Target: a mean nearest-neighbour distance of 2.22 Å for HfSn2Pb3O9 (P4/mmm), within 0.01 Å. Setting: pressure. Method: PBE in SIESTA. For this, the options are 0, 2.5, 5 and 10 GPa, with nothing outside that list.

The first run, at 0 GPa, gives 2.25 Å. So far the result is too high, and pressure usually brings the atoms closer together. That points to 2.5 GPa, and the run there gives 2.24 Å.

Still not far enough, although the direction was right. At 10 GPa, the result is 2.20 Å. Drawing a straight line through the last two results puts the target near 6.2 GPa. We run the nearest available setting, 5 GPa, and get 2.22 Å. This result is within tolerance, and the search is done.